I want the biaxial strain in the (001) plane at which Ge2SnN4 (Imma) has a band gap of 1.542 eV, to within 0.030 eV. To find it, I run HSE06@PBE calculations in GPAW. Before these calculations, I relaxed the crystal structures with PBEsol. For the calculations, I am limited to -2, -1, 0, +1 and +2 %.

A first run at 0 % yields 1.865 eV. The value is above the target. To learn which direction lowers it, I run a second point at +1 % and get 1.687 eV. The straight line through the last two runs crosses the target at about +1.8 %. I therefore calculate at +2 %, the nearest setting, which yields 1.525 eV. With this I have met the target of 1.542 eV after three runs.